The question was which of 8 crystals that contain sulfur had a band gap of 1.103 eV, within 0.070 eV. The band gap was calculated for one candidate at a time with PBEsol in the unnamed code. The search made use of the mean atomic mass, known for every candidate, as listed in the following table.

| candidate | structure | mean atomic mass (u) |
|---|---|---|
| InCuSeS | C2 | 72 |
| Sr4TeS3 | Pm-3m | 72 |
| Zn2AlAgSeS3 | Cm | 55 |
| CdSbS2Br | C2/m | 76 |
| Rh3Sn2S2 | R-3m | 87 |
| MnZn2S3 | I-4m2 | 47 |
| Sn4S5 | I4/m | 71 |
| ReMoTe2S2 | Imm2 | 100 |

Among crystals that contain sulfur, earlier results had shown that a higher mean atomic mass was mostly accompanied by a smaller band gap. I used this to choose the next candidate. The calculation for MnZn2S3, the first candidate, gave 1.732 eV. Since the result was too high, the next candidate was chosen with a higher mean atomic mass. This was Zn2AlAgSeS3 (55 u), which gave 1.607 eV. The last two results, joined by a straight line, pointed to a mean atomic mass of about 87 u. The nearest remaining candidate, Rh3Sn2S2 with 87 u, gave 0.000 eV. A straight line through the last two results placed the target at a mean atomic mass of about 65 u. Of the remaining candidates, Sn4S5 came nearest, with 71 u, and gave 0.000 eV. The search ended without a match. Based on the results and the rule that guided the search, the wanted crystal should have had a mean atomic mass between 55 u and 71 u, but none of the untried candidates fell in that range. The closest result was that of Zn2AlAgSeS3, at 1.607 eV.